At which thickness of a film with (110) faces does the ionisation energy of BN (zinc blende) come to 6.97 eV, within 0.01 eV? The following runs with rSCAN in VASP settle this. The relaxation of the structures was carried out with PBEsol, before the calculations reported here. Calculations are available only at the following settings: 5.1, 7.6, 10.2 and 12.7 Å.

At 5.1 Å, the first calculation gives 6.81 eV. Since the first run already sat at one end of the range and fell short, the search can only continue in one direction. The next run uses 10.2 Å and returns 6.95 eV. We moved in the right direction but are not there yet. Going further, to 12.7 Å, gives 6.98 eV. With that, the target is reached within the tolerance and the workflow stops.